### Search over biaxial strain in the (0001) plane for the volume per atom of ScGaIn2N4 (P3m1)

Sought: the biaxial strain in the (0001) plane that gives ScGaIn2N4 (P3m1) a volume per atom of 14.197 Å³ ± 0.040 Å³. Method: PBE. Program: VASP. Calculations are available only at -2.4, -1.2, 0, +1.2 and +2.4 %.

An initial calculation at 0 % gives 14.652 Å³. It is known that stretching a crystal usually gives it more volume. As the value so far is too high, the search continued with -1.2 %. The result was 14.431 Å³. The straight line through the previous two results meets the target at roughly -2.5 %, so the next run is at -2.4 %, the closest setting available. It gives 14.204 Å³. This meets the target within the tolerance. No further runs were made.